Using PBE in Quantum ESPRESSO, we vary the strain along [11-20] under uniaxial stress for CrSb (NiAs type) until its volume per atom comes to 20.519 Å³, within 0.010 Å³. The set of possible settings is limited to -1, 0, +1 and +2 %.

We start at 0 % and obtain 20.594 Å³. The current result is too high. We know that stretching a crystal usually gives it more volume, so we move to -1 %, and the value there is 20.519 Å³. That is within the tolerance, which ends the search after two runs.